We want a crystal with a formation energy of -1.566 eV/atom, to within 0.060 eV/atom, from a list of 16 crystals that contain germanium. The calculations, with SevenNet-l3i5 in SevenNet, go one candidate at a time. Earlier calculations already provide the volume per atom of each candidate, as listed below.

```
candidate            volume per atom (Å³)
LiPt2Ge (Heusler)                    14.2
MgZnSiGeP4 (I-4)                     21.0
Mg2Ge5SnO8 (Pm)                      14.0
PdPt3Si3Ge (Pm)                      15.7
NbWGe4 (C2/m)                        15.9
Ca2InGe (Fmmm)                       26.2
NiPdGe (P6_3/mmc)                    13.6
Ni6Ir2Si7Ge (Pm)                     13.0
Pd8SiGe3 (P-6m2)                     15.2
Zn2AuPtGe2 (R-3m)                    18.8
Ni4Si3Ge (Pm)                        12.5
Ge3Sn (P6_3mc)                       26.4
GeSnO4 (P2_12_12)                    11.0
SiGe4 (C2/m)                         23.0
LuFe6Si3Ge3 (P-6m2)                  13.2
Ru4SiGe3 (R3)                        14.4
```

Earlier results for crystals that contain germanium show that those with a larger volume per atom mostly have a higher formation energy as well. This trend guides the choice among the candidates.

1. We start with Ca2InGe. Its formation energy is -0.523 eV/atom.
2. To bring the value down toward the target, we take Ru4SiGe3, with a smaller volume per atom of 14.4 Å³. Its result is -0.375 eV/atom.
3. Against expectation, the result for Ru4SiGe3 is further from the target than before. The volume per atom is only part of the story, and the search proceeds. To bring the value down toward the target, we take GeSnO4, with a smaller volume per atom of 11.0 Å³. Its result is -1.555 eV/atom.

The target of -1.566 eV/atom has now been reached closely enough, and this crystal ends the search after three runs.